The biaxial strain in the (001) plane is sought at which Bi3AsO7 (P-1) has an in-plane stress of -1.359 GPa, to within 0.100 GPa. The in-plane stress is calculated with PBE using VASP. Runs can be performed at -1, -0.5, +0.5 and +1 %, and at no other setting.

A first calculation at +0.5 % gives 0.664 GPa. It is known that more stretching needs more tensile stress. As the value was too high, the search moved to -1 %, and the result was -1.426 GPa. This is within the tolerance, and the search was stopped after two runs. Interpolation between the runs gives about -0.952 % as the setting for exactly -1.359 GPa.